## Tuning the effective hole mass of Al5InAs5P (Cm) through the share of Al replaced by Ga

To find the share of Al replaced by Ga that gives Al5InAs5P (Cm) an effective hole mass of 0.103 mₑ (within 0.009 mₑ), I ran VASP with TPSS at several settings. The structures were relaxed first, with r2SCAN. These calculations used them as they were. We can only run it at 0, 40, 60, 80 and 100 %.

At 0 %, the result was 0.279 mₑ. My first run was at an end of the range. The value came out too high. That leaves settings on one side only, so I moved to 60 %. It gives 0.147 mₑ. A straight line through the two latest results hits the target near 80 %. The nearest setting is 80 %, and there the result was 0.121 mₑ. A linear estimate from the last two runs puts the target near 94 %. I used 100 %, the closest setting available. The result was 0.098 mₑ. This lies within the tolerance of the target. The search took four runs.